# Reaching a target lattice parameter b in GaIn3N4 (Pm) by adjusting the share of N replaced by As

At what share of N replaced by As does the lattice parameter b of GaIn3N4 (Pm) come to 3.8129 Å, within 0.0400 Å? Calculations with PBEsol in SIESTA answer this. The available settings are limited to 0, 25, 50, 87.5 and 100 %.

Starting at 100 %, the result is 4.2337 Å.

The value from the first run, made at one end of the range of settings, is too high. The remaining candidates all lie on one side of it. Taking 87.5 % next, we get 4.1423 Å.

From a straight line through the previous two runs, the estimate is about 42 %. The next run is at 50 %, as near to it as we can get, giving 3.8312 Å.

That is within the tolerance, so the search ends here.

The following table gathers every run described so far, listed in the order they were made.

```
share replaced (%)	b (Å)
100	4.2337
87.5	4.1423
50	3.8312
```